# The biaxial strain in the (10-10) plane at which BN (wurtzite) reaches a given minimum direct gap

The runs below search for the biaxial strain in the (10-10) plane that gives BN (wurtzite) a minimum direct gap of 8.27 eV, allowing 0.01 eV either way. They were done with LDA in CP2K. The settings covered by the runs are 0, +0.5, +1 and +1.5 %. No other settings can be checked with this data.

At +1 %, the first calculation gives 8.19 eV. That is too low, but one result alone does not tell which way to move. So the next run is at 0 %, which gives 8.32 eV.

A straight line through the last two runs reaches the target at about +0.38 %. The nearest available setting is +0.5 %, which gives 8.27 eV. The result is within the tolerance, so the search stops here.